How the lattice parameter a of ZrPbSeO2 (P4/mmm) depends on pressure

We want the pressure at which ZrPbSeO2 (P4/mmm) has a lattice parameter a of 4.1469 Å, give or take 0.0050 Å. I used PBE in CP2K 2026.2 to find it. The runs are limited to 0, 3, 6 and 12 GPa.

I started at 12 GPa. That gives 4.0821 Å. Right now the value is too low. Since pressure usually shortens the lattice parameters, I moved to 6 GPa. The value there is 4.1253 Å. A linear estimate through the last two runs points to about 3.0 GPa. 3 GPa is the nearest setting available, and it gives 4.1494 Å. That is within the tolerance, so the search stops here.